Selecting from crystals of four elements by target mean nearest-neighbour distance

Among 10 crystals of four elements, the task is to find a crystal whose mean nearest-neighbour distance is 2.2519 Å to within 0.0300 Å. The mean nearest-neighbour distance is calculated with SevenNet-l3i5+D3(BJ), in SevenNet, candidate by candidate. Listed below is the mean atomic mass of each candidate, known beforehand.

```json
[
  {"candidate": "K3Ta3B2O12", "structure": "P-62m", "mean atomic mass (u)": 43.69},
  {"candidate": "NaYSn2O6", "structure": "P4/mmm", "mean atomic mass (u)": 44.53},
  {"candidate": "Sc2ZrGeO7", "structure": "Cmc2_1", "mean atomic mass (u)": 33.25},
  {"candidate": "MgCd2HgSe4", "structure": "Cm", "mean atomic mass (u)": 95.70},
  {"candidate": "Mg2GeSnO6", "structure": "Cc", "mean atomic mass (u)": 33.59},
  {"candidate": "Si2GeSnO8", "structure": "P1", "mean atomic mass (u)": 31.29},
  {"candidate": "GaIn3Te2Se2", "structure": "Cm", "mean atomic mass (u)": 103.42},
  {"candidate": "Ba2TiSnO6", "structure": "Fm-3m", "mean atomic mass (u)": 53.72},
  {"candidate": "Ga3InSbAs3", "structure": "Cm", "mean atomic mass (u)": 83.81},
  {"candidate": "ScAlGa2S6", "structure": "R3", "mean atomic mass (u)": 40.37}
]
```

In crystals of four elements, as earlier results show, a larger mean nearest-neighbour distance mostly accompanies a higher mean atomic mass. The search uses this as a guide. Candidate one is MgCd2HgSe4: 2.6149 Å. That is too high. The next candidate has a lower mean atomic mass: Ba2TiSnO6 (53.72 u), which gives 2.1812 Å. The last result is too low, so a crystal with a higher mean atomic mass comes next: Ga3InSbAs3, at 83.81 u. It gives 2.5036 Å. Search closed without a match. On the results so far and the rule guiding the search, the wanted crystal should have a mean atomic mass between 53.72 u and 83.81 u, but none of the untried candidates falls within that range. The nearest result was that of Ba2TiSnO6, at 2.1812 Å.